Adjusting strain along [100] under uniaxial stress to reach a set uniaxial stress for VNi2 (Immm)

Calculations with PBEsol in the unnamed code are used to find the strain along [100] under uniaxial stress at which the uniaxial stress of VNi2 (Immm) equals -2.13 GPa to within 0.40 GPa. The search is confined to -2, -1, +1 and +2 %, since runs are possible at these settings only.

Starting at +1 %, the result is 1.94 GPa. The result so far is too high, and more stretching needs more tensile stress. On that basis the search continues with -1 %, which returns -2.39 GPa. This agrees with the target within tolerance, which ends the search.